Using r2SCAN in VASP 6.6.1, we will search for the biaxial strain in the (001) plane at which the volume per atom of Na2S (antifluorite) comes to 22.2 Å³, allowing a deviation of 0.1 Å³. You cannot pick any value you like here. Runs are possible at -1.6, -0.8, 0, +0.8 and +1.6 %, and at no other settings.

Our first try is at 0 %, and it gives 22.7 Å³. So far the value is too high. Since stretching a crystal usually gives it more volume, the next setting should lie on the side this points to, so we try -1.6 %. It gives 22.2 Å³. Since this lies within the tolerance, no further runs are needed.